**Searching sheets that contain tungsten for a given energy above the bulk**

I look for an energy above the bulk of 0.50 J/m², within 0.01 J/m², among 11 sheets that contain tungsten. The calculations are done with PET-OMat-S+D3(BJ) in UPET 0.3.1, one crystal at a time.

I start from the mean nearest-neighbour distance of the candidates, which is known from earlier calculations:

```
candidate           form  mean nearest-neighbour distance (Å)
WMoTeSe3    single layer                                 2.56
HfW2O8          3 layers                                 1.82
WMoSe3S         3 layers                                 2.47
WMoTeS3         2 layers                                 2.45
WTeSe       single layer                                 2.61
W2Mo2Te3S5      2 layers                                 2.48
WS2             5 layers                                 2.41
Cu2WSe2S2       2 layers                                 2.29
WMo3S8      single layer                                 2.40
W3TeS5          2 layers                                 2.44
WMoTe3S         3 layers                                 2.56
```

Earlier results for sheets that contain tungsten show that those with a larger mean nearest-neighbour distance mostly have a higher energy above the bulk. I use this to guide my choice.

Starting with Cu2WSe2S2, I get 0.46 J/m².

That is too low, so I turn to a crystal with a larger mean nearest-neighbour distance: W3TeS5, at 2.44 Å. It gives 0.53 J/m².

Drawing a straight line through the two latest points, I expect the target at a mean nearest-neighbour distance of about 2.38 Å. I take WMo3S8, at 2.40 Å, the nearest one left, and obtain 0.49 J/m².

That is within the tolerance, so this is the crystal I was looking for.